Goal: find the pressure at which the density of KClO4 (F-43m) is 2.47 g/cm³, give or take 0.02 g/cm³. The calculations are done with PBE+D3 in CP2K. The available settings are 0, 1.5, 3 and 4.5 GPa, and no others can be run.

We start at 1.5 GPa and get 2.28 g/cm³. Given that pressure raises the density, and with the last value too low, the search moves on to 4.5 GPa. That run gives 2.47 g/cm³. That lands within the tolerance, so we are done after two runs.